Which of these 13 crystals of space group C2/m has a band gap of 3.174 eV, within 0.100 eV? We calculate the band gap with r2SCAN+D3(BJ) in GPAW, one candidate at a time. The table below lists the mean atomic mass of each candidate, which is already known.

```
candidate    mean atomic mass (u)
In4Se3S                      91.0
Zn3Bi2S2Cl8                  64.1
Cd3Bi2S2Cl8                  73.5
TaSn3Se8                     97.4
Pt2TeSeS2                   110.1
Hg3Bi2S2Cl8                  91.2
GeSnO3                       47.9
Bi4Te3Se3                   145.6
Ga2In4Se9                    87.3
BiSbTe3                     142.7
ZrMo2O8                      37.4
AlB3N4                       14.4
Hf2TaNbTe8                  137.6
```

Earlier results for crystals of space group C2/m show that those with a higher mean atomic mass mostly have a smaller band gap. We use this to guide the choice.

Our first calculation is for Zn3Bi2S2Cl8, with a result of 3.027 eV. That is too low, so we turn to a crystal with a lower mean atomic mass: GeSnO3, with 47.9 u. It gives 0.817 eV. This is a reminder that mean atomic mass is only a guide. The result for GeSnO3 went the wrong way, and the search goes on. To bring the result up, we pick a crystal with a lower mean atomic mass, namely AlB3N4 at 14.4 u. The calculation gives 3.128 eV. This crystal meets the target of 3.174 eV within the tolerance, so it is the one we were looking for. The search took three runs.